We look for the shear strain between [001] and [110] that brings the band gap of HfO2 (P4_2/nmc) to 6.346 eV, within 0.004 eV, using HSE06 calculations in the unnamed code. Each candidate setting must come from this list: 0, +1.8, +3.6 and +5.4 %.

The first run, at 0 %, gives 6.335 eV. The search starts at an extreme setting, and the value there is too low. That leaves only one direction to go. Setting +3.6 % comes next and yields 6.380 eV.

The target sits somewhere between 0 % and +3.6 %. A run at +1.8 % returns 6.346 eV. The value falls inside the tolerance around the target, which ends the search after three runs.